Which of 15 crystals of three elements has a longitudinal speed of sound of 4.89 km/s, within 0.20 km/s? Runs with RPBE in SIESTA test one candidate at a time.

The volume per atom of every candidate is known from earlier calculations:

| candidate | structure | volume per atom (Å³) |
|---|---|---|
| ZrW2Mo | P2/m | 17.48 |
| Lu2Mg9Sc | P-3m1 | 24.68 |
| HfMoN2 | P-3m1 | 11.22 |
| Zn2SeS | P-4m2 | 22.49 |
| Ge2SnPb | P-4m2 | 33.49 |
| HfNbCl6 | Fm-3m | 30.25 |
| LiLa2Rh2 | P4/mbm | 23.93 |
| Hf2SN2 | P6_3/mmc | 14.63 |
| In4AsN3 | P-43m | 19.96 |
| SrZrO3 | cubic perovskite | 14.91 |
| ScAlO3 | R3c | 10.20 |
| Mg2TeS | R3m | 29.84 |
| Hg4TeS3 | P-4m2 | 29.23 |
| Cd2SeS | P-4m2 | 28.49 |
| CaLiZn2 | F-43m | 18.96 |

Earlier results for crystals of three elements show a trend. Those with a larger volume per atom mostly have a lower longitudinal speed of sound. This guides the choice of candidates.

The first candidate, HfMoN2, gives 6.72 km/s. Above the target. Next candidate: In4AsN3, with a larger volume per atom of 19.96 Å³. Result: 4.65 km/s. A straight line through the last two results puts the target at a volume per atom of about 18.95 Å³. Of the candidates left, CaLiZn2 comes nearest with 18.96 Å³, and it gives 4.27 km/s. The result for CaLiZn2 moved away from the target. This goes against the rule of thumb. So the volume per atom is not all that counts. The search goes on. Since the value is below the target, we try SrZrO3, with a smaller volume per atom of 14.91 Å³. This gives 7.17 km/s. A linear estimate places the target near a volume per atom of 18.09 Å³. The next candidate is ZrW2Mo (17.48 Å³), the closest of those remaining, with a result of 4.90 km/s. This is the crystal we were looking for. No further candidate is needed.